# Finding the pressure that gives HgS (zinc blende) the wanted density

Using Stillinger-Weber in LAMMPS, we look for the pressure at which HgS (zinc blende) reaches a density of 8.004 g/cm³, allowing 0.020 g/cm³ either way. Only a fixed set of settings is available for runs, namely 0, 1, 2 and 3 GPa.

The first result, at 0 GPa, is 7.687 g/cm³.

So far the result is too low. The physics helps here: pressure raises the density. Following that, we go to 1 GPa, which gives 7.798 g/cm³.

A linear estimate from the last two runs gives about 2.9 GPa. The nearest setting we can use is 3 GPa, and it gives 8.009 g/cm³.

The target of 8.004 g/cm³ is met within the tolerance, and the search ends here.